## Screening crystals that contain aluminium for a required band gap

The task is to find which of 12 crystals that contain aluminium has a band gap of 0.546 eV, within 0.100 eV. The band gap is computed with PBEsol in Quantum ESPRESSO 7.5, one candidate at a time.

From earlier calculations, the formation energy of each candidate is already known:

| candidate | formation energy (eV/atom) |
|---|---|
| AlBPN (Pmc2_1) | -0.632 |
| ScZnAlSnN4 (Pm) | -0.786 |
| Al2In3BN6 (Cm) | -0.417 |
| Al3Sb2N (I-4m2) | -0.114 |
| TiAl2W5 (P-4m2) | -0.131 |
| Al8Ga2SbAs5P4 (C2) | -0.410 |
| ScAlGaBiO6 (R3) | -2.407 |
| ScAl2Ga3N6 (Cm) | -1.054 |
| AlCdHgPd (Pm) | -0.260 |
| TaAl6W (Cmmm) | -0.213 |
| Zr2Al (I4/mcm) | -0.324 |
| Ti2AlB6 (R-3m) | -0.745 |

In earlier results for crystals that contain aluminium, candidates with a higher formation energy mostly showed a smaller band gap. That trend guides the selection here.

We start with AlCdHgPd. It gives 0.000 eV. To bring the value up toward the target, we try a lower formation energy. Ti2AlB6, at -0.745 eV/atom, gives 0.000 eV. Too low. We move to a crystal with a lower formation energy, namely ScAl2Ga3N6 (-1.054 eV/atom), which gives 2.724 eV. According to a straight line through the two most recent results, the target corresponds to a formation energy of about -0.807 eV/atom. The candidate closest to this value is ScZnAlSnN4, with -0.786 eV/atom, and it produces 0.808 eV. The search ends without a result. Its guiding rule points to a formation energy in the range -0.786 eV/atom to -0.745 eV/atom, but the list of untried candidates contains nothing in that range. For reference, the closest value obtained was 0.808 eV, for ScZnAlSnN4.